Which shear strain between [100] and [010] gives TiS3 (P2_1/m) a band gap of 0.648 eV, to within 0.010 eV? This is determined by calculations with MGGAC in VASP 6.6.1. Structure relaxation was done separately, with HSE06+D3, before these calculations. No settings other than 0, +1.8, +3.6 and +5.4 % can be run.

The first run, at 0 %, gives 0.679 eV. The value from the first run, taken at a range limit, exceeds the target. The search continues on the one open side with +3.6 %, which gives 0.569 eV. From the last two runs, a linear estimate gives roughly +1.0 %. The closest setting that can be used is +1.8 %. It yields 0.642 eV. That meets the target of 0.648 eV. Search complete.

The following table gives all runs in the order in which they were carried out.

```
strain (%)  band gap (eV)
0                   0.679
3.6                 0.569
1.8                 0.642
```